**Searching over strain along [0001] under uniaxial stress for a target transverse strain in ZrTiGe2 (R-3m)**

Our question: at what strain along [0001] under uniaxial stress does the transverse strain of ZrTiGe2 (R-3m) reach 0.697 %, within 0.070 %? We answer it with PBE calculations in VASP 6.6.1. Keep in mind that we cannot pick any setting we like. Runs exist for -1.6, -0.8, +0.8 and +1.6 % and nothing else.

Our starting point is +0.8 %. There the value is −0.337 %. So far the value is too low. Since a crystal that is stretched in one direction usually shrinks across it, the search moves to −0.8 %. That run gives 0.347 %. A linear estimate from the last two runs puts the target near −1.62 %. We take the closest setting we have, −1.6 %. The result is 0.701 %. The result lies within the tolerance. The search is over after three runs.

Here is the full list of runs. The order is the order of calculation.

| strain (%) | transverse strain (%) |
|---|---|
| 0.8 | −0.337 |
| −0.8 | 0.347 |
| −1.6 | 0.701 |